For Ga5InAs5P (Cm), the biaxial strain in the (010) plane is adjusted until the mean nearest-neighbour distance comes to 2.451 Å, within 0.002 Å. The mean nearest-neighbour distance is calculated with GFN1-xTB in tblite 0.8.0. Runs are available only at -1.5, 0, +1.5 and +3 %.

Run one is at +3 % and gives 2.498 Å. The last result was too high. The next setting was chosen on the side indicated by a known effect. That effect is that stretching a crystal usually moves its atoms apart. With 0 %, the value is 2.469 Å. From a straight line through the last two runs, the target lies at about -1.9 %. At -1.5 %, the nearest setting, the result is 2.451 Å. The search finished after three runs. The last result is within the tolerance.